Our task is to locate the strain along [0001] under uniaxial stress that brings the uniaxial stress of Rh (hcp) to -1.673 GPa, within 0.300 GPa, by means of PBE calculations in VASP. Runs may be carried out at -1, -0.5, +0.5 and +1 %, and at no other settings.

At -1 %, the initial run gives -3.172 GPa.

We know from physics that more stretching needs more tensile stress. With the present value too low, the appropriate next setting is +0.5 %, and the calculation there gives 1.456 GPa.

A linear estimate from the last two results places the target near -0.51 %. We therefore run at -0.5 %, the nearest setting available, and obtain -1.532 GPa.

The result therefore meets the target within the tolerance. In total, three runs were needed.